For BaF2 (fluorite), the pressure is changed until the volume per atom is 17.045 Å³, within 0.100 Å³. All runs are done with PBEsol in Quantum ESPRESSO 7.5. Only the values 0, 4, 8 and 12 GPa can be sampled in the calculations.

The search begins at 0 GPa, which gives 19.533 Å³. The last value was too high. It is known that pressure lowers the volume per atom. This points to 4 GPa as the next setting. The run gave 18.459 Å³. From a straight line through the last two points, the target lies at about 9.3 GPa. The run at 8 GPa gives 17.649 Å³. A linear estimate from the last two runs puts the target near 11.0 GPa. The closest setting is 12 GPa. It gives 17.000 Å³. This is within the tolerance of the target. The search ends here.